Which biaxial strain in the (001) plane gives NaVO2 (R-3m) a maximum atomic spin moment of 1.51 μB, within 0.01 μB? Calculations with PBE in Quantum ESPRESSO 7.5 will tell us. These calculations start from structures relaxed earlier with another method, namely PBEsol. Here the choice is fixed in advance: a run is possible at -1.5, 0, +1.5 and +3 % and at no other setting.

We start at 0 % and get 1.48 μB. That's too low, and from one run we can't tell which way to move, so the next run is at -1.5 %. It gives 1.45 μB.

Put a straight line through the last two results and it crosses the target around +1.5 %. The closest setting on offer is +1.5 %, which gives 1.51 μB. That is within the tolerance, so we stop.